Candidates are taken from 9 crystals of three elements and calculated one by one with VASP at the PBEsol level, until one has a Debye temperature within 20.0 K of 194.3 K. For each candidate, the mean nearest-neighbour distance from earlier calculations is listed below.

```
candidate         mean nearest-neighbour distance (Å)
MgZn2S3 (P3m1)                                 2.3371
Cd2TeS (I-42d)                                 2.6067
ScAl2N3 (P3m1)                                 1.9218
Mg8GePb3 (Pm-3m)                               2.8565
FeSeS (Pmn2_1)                                 2.2464
Y4CdHg3 (Im-3m)                                3.1788
AlIn2F9 (P-3m1)                                1.9170
GaIn2As3 (I-4m2)                               2.5553
Al6CuW (P4/mmm)                                2.7118
```

In earlier results for crystals of three elements, mean nearest-neighbour distance and Debye temperature mostly move in opposite directions: a larger mean nearest-neighbour distance means a lower Debye temperature. This informs which candidate is tried.

The first candidate is Al6CuW. Its Debye temperature is 303.3 K.

The value is too high. Mg8GePb3, whose mean nearest-neighbour distance is larger at 2.8565 Å, is calculated next and gives 263.3 K.

Fitting a straight line to the last two points gives a mean nearest-neighbour distance of about 3.1061 Å. Y4CdHg3, at 3.1788 Å, is the nearest match left. It yields 200.3 K.

The result matches 194.3 K, so this crystal is the one sought. The search ends after three runs.